Calculations with LDA in CP2K determine the pressure at which the lattice parameter c of GeBi2Te2Se2 (R-3m) comes to 38.9347 Å, within 0.0080 Å. The choice of setting is restricted to 0, 2, 4 and 6 GPa.

At 0 GPa, the first result is 38.6622 Å. The first run used an extreme setting and gave a value that is too low, which leaves settings on one side only. The next is 2 GPa, giving 38.8022 Å.

A linear estimate from the last two runs puts the target near 3.9 GPa. The closest setting available is 4 GPa, which gives 38.9402 Å. The target 38.9347 Å is met within the tolerance, which ends the search after three runs.

The following table collects each run described, in chronological order.

| pressure (GPa) | c (Å) |
|---|---|
| 0 | 38.6622 |
| 2 | 38.8022 |
| 4 | 38.9402 |